The question here is at which biaxial strain in the (0001) plane the minimum direct gap of BiSbTe2S (R3m) reaches 0.630 eV, within 0.020 eV, and calculations with PBE+D3(BJ) in VASP are used to answer it. Runs are possible at no settings other than -2, -1, 0, +1 and +2 %, so the question can be answered only to within the spacing of this set.

We begin at −1 %, where the calculation gives 0.595 eV. This is too low, and since a single run does not show which way to go, a second run is made at −2 %. It gives 0.676 eV. The search therefore stops here. The target value 0.630 eV lies between the results for the adjacent settings −2 % and −1 %, but both miss it by more than the tolerance allows. The better of the two is −1 %, with 0.595 eV, while a straight line through both results meets the target at approximately −1.4 %.